The question considered here is which of 10 crystals of three elements reaches a band gap of 1.7 eV to within 0.1 eV. Calculations in GPAW with r2SCAN address it, candidate by candidate. The calculations were performed on crystal structures that had first been relaxed with PBEsol.

For all candidates, the mean atomic mass is known in advance and is given below.

<table>
<tr><th>candidate</th><th>mean atomic mass (u)</th></tr>
<tr><td>ScGaO3 (R3m)</td><td>32.5</td></tr>
<tr><td>TaNbP2 (Pmm2)</td><td>84.0</td></tr>
<tr><td>CuScO2 (P-6m2)</td><td>35.1</td></tr>
<tr><td>Al2BAs3 (I-4m2)</td><td>48.3</td></tr>
<tr><td>In2SbAs (P-4m2)</td><td>106.6</td></tr>
<tr><td>NaPN2 (I-42d)</td><td>20.5</td></tr>
<tr><td>In2MoO6 (P-31m)</td><td>46.8</td></tr>
<tr><td>Al3Ga2As5 (Imm2)</td><td>59.5</td></tr>
<tr><td>Ga2CdO4 (spinel)</td><td>45.1</td></tr>
<tr><td>AlGa5P6 (P3m1)</td><td>46.8</td></tr>
</table>

As earlier results for crystals of three elements show, those with a higher mean atomic mass mostly have a smaller band gap, and this relationship informs the order in which candidates are examined.

1. The first candidate is TaNbP2, with a band gap of 0.0 eV.
2. To raise the result, a candidate with a lower mean atomic mass is selected, namely Al3Ga2As5 (59.5 u). It yields 1.8 eV.

With this result, the crystal sought has been found, the target of 1.7 eV having been met after two runs.